**Screening crystals that contain cobalt for a given formation energy**

This section searches 13 crystals that contain cobalt for a formation energy of −1.5111 eV/atom, with a tolerance of 0.0300 eV/atom. The formation energy of each candidate is computed in turn with Quantum ESPRESSO at the PBEsol level. The table lists the mean atomic mass of the candidates, which is already available.

```
candidate,structure,mean atomic mass (u)
FeCoAu,Pmm2,103.9
FeCo5,Cm,58.4
FeCo2Si,Heusler,50.4
CoNiRuGe6,C2/c,72.7
CaCo2Se4,spinel,67.7
KIn9CoNi,P-6m2,99.2
Co2Pd,P-6m2,74.8
Co2PtRu2Si10,R3m,53.1
CoNiB2,Amm2,34.8
FeCo3,Cu3Au type,58.2
CoCuPt2,P-6m2,128.2
Li3Co2NiO6,C2/m,24.4
Fe5Co4Pt,P4/mmm,71.0
```

For crystals that contain cobalt, earlier results indicate that the formation energy is mostly higher when the mean atomic mass is higher. This rule guided the next choice.

CaCo2Se4 is calculated first. Its formation energy is −0.5592 eV/atom. The value is above the target, and Li3Co2NiO6, with a lower mean atomic mass of 24.4 u, is tried next. It gives −1.5031 eV/atom. This is the crystal being searched for, and the search ends after two runs.